Here's a search through 13 crystals that contain platinum for a transverse speed of sound of 2.098 km/s (tolerance 0.020 km/s). Each transverse speed of sound is an EAM calculation in LAMMPS, done one candidate at a time. For each candidate, the mean nearest-neighbour distance is already available from earlier calculations:

| candidate | structure | mean nearest-neighbour distance (Å) |
|---|---|---|
| Ag5Pt | P-3m1 | 2.8198 |
| NiCu2Pt | R-3m | 2.5280 |
| Co2NiPt | Amm2 | 2.5161 |
| Ag2Pt3 | C2/m | 2.7344 |
| Ni2PdPt | Pmm2 | 2.5626 |
| Cu3Ag3Pt | Cmcm | 2.6305 |
| Co2NiPt3 | C2/m | 2.6041 |
| Fe2Co2Pt | R3m | 2.5244 |
| Co2Ni2Pd3Pt | Amm2 | 2.6074 |
| Ag3Pt | Cu3Au type | 2.8243 |
| CoNi2Pt3 | P4/mmm | 2.5948 |
| Fe3Co3Ni5Pt | Pm | 2.4880 |
| NiPt2W | P4/mmm | 2.6776 |

Among crystals that contain platinum, the earlier data show mean nearest-neighbour distance and transverse speed of sound mostly moving in opposite directions: a larger mean nearest-neighbour distance usually means a lower transverse speed of sound. The choice of candidates follows that.

1. The first calculation is for Ag5Pt. It gives 1.724 km/s.
2. That's below the target. Next is Cu3Ag3Pt, whose mean nearest-neighbour distance is smaller at 2.6305 Å, and it gives 1.731 km/s.
3. Too low means going to a smaller mean nearest-neighbour distance. For Co2NiPt (mean nearest-neighbour distance 2.5161 Å) the result is 2.100 km/s.

This crystal fits 2.098 km/s, which means the search is over after three runs.